Goal: a mean nearest-neighbour distance of 2.320 Å for SrHfCO (R3m), within 0.001 Å, by choice of biaxial strain in the (0001) plane. The runs are done with PBEsol in CP2K 2026.2. Only the settings -2.4, -1.6, -0.8 and 0 % are available for runs.

At 0 %, the first calculation yields 2.343 Å.

The value so far is too high. Since stretching a crystal usually moves its atoms apart, the next run uses −0.8 %. It gives 2.335 Å.

A straight line through the last two points hits the target at about −2.30 %. At −2.4 %, the closest available, we obtain 2.320 Å.

The deviation from the target of 2.320 Å is within the tolerance, so no further runs are needed.